# Effect of strain along [010] under uniaxial stress on the uniaxial stress of Nb2W2As3P5 (Cm)

The strain along [010] under uniaxial stress at which Nb2W2As3P5 (Cm) attains a uniaxial stress of 4.113 GPa, within 0.500 GPa, is sought through calculations with PBEsol in VASP. Results are available solely for -2, -1, +1 and +2 %.

Initially, at +1 %, the value is 2.197 GPa. With the current value too low, the search moves to +2 %, because more stretching needs more tensile stress. This setting gives 4.164 GPa. As this lies within the tolerance, no further runs are needed. The search took two runs.